Our aim is a density of 5.368 g/cm³ for Cu2SeS (P3m1), within 0.010 g/cm³. The setting to vary is the biaxial strain in the (0001) plane, and each run is a PBEsol calculation in GPAW. Runs can be done at -1, 0, +1 and +2 %, but not at any setting in between or beyond.

Our starting point is 0 %, which gives 5.538 g/cm³. Physics helps here: stretching a crystal usually lowers its density. As the current value is too high, we move to +2 %. The result is 5.375 g/cm³. That is close enough to the target of 5.368 g/cm³, so the search ends after two runs.